## Picking a crystal by its density among crystals that contain nickel

Here's the question. We have 10 crystals that contain nickel. Which one has a density of 16.502 g/cm³, within 0.200 g/cm³? We calculate the density with LDA in Quantum ESPRESSO 7.5, one candidate at a time.

What we know going in is the mean atomic mass of every candidate:

| candidate | structure | mean atomic mass (u) |
|---|---|---|
| TiNiSi | half-Heusler | 45 |
| NiS | P4/nmm | 45 |
| Ga2CoNi | P4/mmm | 64 |
| Fe2Ni | CdI2 type | 57 |
| Sc3Ni2Pt | P-3m1 | 75 |
| GaInNi4 | P-6m2 | 70 |
| Al2NiRh | P4/mmm | 54 |
| Ca2Ni2O5 | P4/mmm | 31 |
| NiPt | WC type | 127 |
| NiCu | CsCl type | 61 |

For crystals that contain nickel, a higher mean atomic mass mostly goes with a higher density. That is what earlier results show. So it guides our choice.

The first run is NiS, and it gives 5.031 g/cm³.

The value is too low, so we move to a higher mean atomic mass. We take NiPt (127 u) and get 16.558 g/cm³.

So this is the crystal we were looking for.